At what biaxial strain in the (010) plane does the mean nearest-neighbour distance of PtIr7 (Cmmm) come to 2.677 Å? A result within 0.004 Å is accepted, and each run is made with vdW-DF-C09 in SIESTA 5.4.2. The settings at which a calculation may be performed are restricted to -2.4, -1.2, 0, +1.2 and +2.4 %.

The search is begun at 0 %, where 2.705 Å is found.
It is known that stretching a crystal usually moves its atoms apart. With the current value too high, the setting is therefore moved to -2.4 %, and 2.646 Å is obtained.
Drawing a straight line through the two most recent results places the target at about -1.1 %. The calculation is carried out at -1.2 %, the setting closest to this, giving 2.678 Å.
The result agrees with the target within the tolerance, so the search is stopped after three runs.

The table below lists the runs described above, in the order in which they were performed.

| strain (%) | mean nearest-neighbour distance (Å) |
|---|---|
| 0 | 2.705 |
| -2.4 | 2.646 |
| -1.2 | 2.678 |